Using PBE in Quantum ESPRESSO, runs at several settings of the biaxial strain in the (11-20) plane are made until the volume per atom of LiNbO3 (R3c) lies within 0.040 Å³ of 11.066 Å³. Calculations are available only at -2.4, -1.2, 0, +1.2 and +2.4 %.

A first calculation at 0 % gives 10.894 Å³. The value so far is too low. Since stretching a crystal usually gives it more volume, the next setting is +2.4 %, which gives 11.261 Å³.

From a linear estimate through the last two points, the target lies at about +1.1 %. The run at the nearest available setting, +1.2 %, gives 11.075 Å³. The target value 11.066 Å³ is reached within the tolerance, which ends the search.